## Crystals of three elements screened for a target minimum direct gap

We look for a crystal with a minimum direct gap of 7.464 eV, within 0.100 eV, among 15 crystals of three elements. Candidates are calculated one at a time with r2SCAN+D3(BJ)-ATM, using the unnamed code. For each candidate, the mean atomic mass is already known and is given in the following table.

<table>
<tr><th>candidate</th><th>structure</th><th>mean atomic mass (u)</th></tr>
<tr><td>ScIn5N6</td><td>P31m</td><td>58.59</td></tr>
<tr><td>CaSO4</td><td>Cmcm</td><td>22.69</td></tr>
<tr><td>La4N2O3</td><td>Pnnm</td><td>70.18</td></tr>
<tr><td>Al2GaP3</td><td>P3m1</td><td>36.10</td></tr>
<tr><td>Al6As5P</td><td>P31m</td><td>47.29</td></tr>
<tr><td>Bi4S3O3</td><td>C2</td><td>98.01</td></tr>
<tr><td>GaInS2</td><td>P-6m2</td><td>62.17</td></tr>
<tr><td>GeBiTe3</td><td>P-31m</td><td>132.88</td></tr>
<tr><td>MoSeS</td><td>Pnma</td><td>68.99</td></tr>
<tr><td>ZnCdSe2</td><td>R3m</td><td>83.93</td></tr>
<tr><td>Ge2CO6</td><td>C222</td><td>28.14</td></tr>
<tr><td>GaInSe2</td><td>R3m</td><td>85.62</td></tr>
<tr><td>ScAlN2</td><td>R-3m</td><td>24.99</td></tr>
<tr><td>TiGeO4</td><td>I-4m2</td><td>30.75</td></tr>
<tr><td>B2AsN</td><td>P-4m2</td><td>27.64</td></tr>
</table>

The selection is guided by a trend seen in earlier results for crystals of three elements: a higher mean atomic mass mostly comes with a smaller minimum direct gap.

The search begins with B2AsN. Its minimum direct gap is 0.157 eV.

This is too low, so the next candidate has a lower mean atomic mass: CaSO4, whose mean atomic mass is 22.69 u. It gives 7.491 eV.

The result lies within the tolerance, which makes this the crystal the search set out to find.